The aim of this series is to determine at which strain along [010] under uniaxial stress the uniaxial stress of CsCu2Br3 (Cmcm) reaches 0.04 GPa, within 0.01 GPa. Calculations with PET-OMAD-S in UPET are used to answer this. Runs are possible at -1, -0.5, +0.5 and +1 % and at no other settings.

The initial run was made at -1 % and produced -0.10 GPa. The value obtained so far is too low. Since more stretching needs more tensile stress, the next run was made at -0.5 %, which gives -0.05 GPa. A linear estimate from the last two results places the target at about +0.40 %. The run was made at +0.5 %, the closest setting available, and yielded 0.04 GPa. This value agrees with the target of 0.04 GPa within the tolerance, and the search ends here.